### Locating the share of Ni replaced by Fe that gives Co3Ni3P4 (Pmm2) a chosen lattice parameter c

Target: a lattice parameter c of 5.840 Å for Co3Ni3P4 (Pmm2), within 0.006 Å. The setting varied is share of Ni replaced by Fe, and each run uses PBE in the unnamed plane-wave code. Only the following settings can be calculated: 0, 33.3, 66.7 and 100 %.

Starting at 33.3 % gives 5.864 Å. As the value is too high and the direction is not yet known, the next run is at 66.7 %. It yields 5.937 Å. Reversing direction, the next run at 0 % returns 5.838 Å. The result is close enough to the target, and no further runs are needed.